## Adjusting the thickness of a film with (110) faces to reach a target electron affinity in ZnO (zinc blende)

At which thickness of a film with (110) faces does the electron affinity of ZnO (zinc blende) come to 4.87 eV, within 0.02 eV? This is found out here by a series of calculations with PBE, carried out in CP2K 2026.2. For this question, the settings at which runs can be carried out are 4.9, 6.5, 8.2 and 9.8 Å, and no others.

At 8.2 Å, the first run gives 4.76 eV.

Here the result lies too low. To find out which way to go, a second run is needed, and it is made at 9.8 Å. A value of 4.87 eV is obtained. The difference from the target, 4.87 eV, is now within the tolerance, so the search can be ended.